# SrZrAl6O12 (C2): adjusting biaxial strain in the (100) plane to reach a chosen mean nearest-neighbour distance

At which biaxial strain in the (100) plane does SrZrAl6O12 (C2) have a mean nearest-neighbour distance of 1.7988 Å, within 0.0005 Å? We answer this question with SevenNet-l3i5+D3(BJ) calculations in SevenNet. The calculations are possible at -3, -2, -1 and 0 % and at no other setting.

The search starts at 0 %, where the result is 1.8024 Å. The current value is too high, and stretching a crystal usually moves its atoms apart. The next setting is therefore -2 %. It returns 1.7956 Å.

Drawing a straight line through the last two results, we place the target at about -1.1 %. At -1 %, the nearest setting we can use, the result is 1.7988 Å. This meets the target of 1.7988 Å within the tolerance, and the search finishes after three runs.